Searching crystals of space group P3m1 that contain sulfur for a chosen maximum zone-centre phonon frequency without LO shift

Task: pick out, from 11 crystals of space group P3m1 that contain sulfur, one with a maximum zone-centre phonon frequency without LO shift of 351 cm⁻¹ (within 8 cm⁻¹). The maximum zone-centre phonon frequency without LO shift comes from LDA runs in SIESTA, one crystal per run. We start from known values. Earlier calculations give the mean nearest-neighbour distance listed here for each candidate.

| candidate | mean nearest-neighbour distance (Å) |
|---|---|
| Sn3TeSeS | 2.9540 |
| ZrTiSe2S2 | 2.5129 |
| Ga2CS | 2.0540 |
| Cd2HgSeS2 | 2.5250 |
| Cd2PbSeS2 | 2.5865 |
| Mo2SeS3 | 2.4138 |
| HgPbS2 | 2.6014 |
| CdCu3S4 | 2.2408 |
| MgPbS2 | 2.5373 |
| Zr2SeS3 | 2.5581 |
| ReMoSe2S2 | 2.4271 |

We use a rule from earlier results for crystals of space group P3m1 that contain sulfur. A larger mean nearest-neighbour distance usually comes with a lower maximum zone-centre phonon frequency without LO shift. This guides the choice.

Start with Cd2PbSeS2. The calculated maximum zone-centre phonon frequency without LO shift is 276 cm⁻¹. A smaller mean nearest-neighbour distance should bring the value up. So we try ReMoSe2S2, at 2.4271 Å. The result is 442 cm⁻¹. The last two results, joined by a straight line, point to a mean nearest-neighbour distance of roughly 2.5145 Å. Next: ZrTiSe2S2 (2.5129 Å), result 344 cm⁻¹. That is the crystal we wanted. It took three runs.